**The mean nearest-neighbour distance of Ti4MnFeO8 (F-43m) as a function of biaxial strain in the (001) plane**

Using PBEsol in VASP 6.6.1, we look for the biaxial strain in the (001) plane at which Ti4MnFeO8 (F-43m) reaches a mean nearest-neighbour distance of 1.9897 Å, allowing a deviation of 0.0009 Å. We cannot choose the setting freely, because runs are possible only at -2, -1, 0, +1 and +2 %.

A first calculation at 0 % yields 1.9797 Å.

Our current result is too low. We know from physics that stretching a crystal usually moves its atoms apart. This points to +1 % as the next setting, and the calculation gives 1.9843 Å.

A straight line through the last two runs reaches the target at about +2.2 %. The nearest setting available is +2 %, which gives 1.9894 Å.

This agrees with the target within the tolerance, which concludes the search.

The table below lists every run described above, in the order in which it was made.

```
strain (%)  mean nearest-neighbour distance (Å)
0                                        1.9797
1                                        1.9843
2                                        1.9894
```